The aim is to find the pressure that brings the lattice parameter a of LaGa2BiO6 (P4/mmm) to 3.900 Å, within 0.004 Å. This is done by a sequence of calculations with PBE in VASP. The settings open to calculation are restricted to 0, 3, 6, 9 and 12 GPa.

A value of 3.912 Å results from the first run, at 0 GPa. Because the current result is too high and pressure usually shortens the lattice parameters, the search proceeds to 6 GPa. The value found there is 3.870 Å. A straight line through the last two runs reaches the target at about 1.7 GPa. The nearest available setting is 3 GPa, which gives 3.890 Å. Between 0 GPa and 3 GPa, which are adjacent among the available settings, the result passes through the target of 3.900 Å. Neither setting, however, gives a value within the tolerance. The nearest value, 3.890 Å, is found at 3 GPa, and a straight line between the two results meets the target at about 1.6 GPa.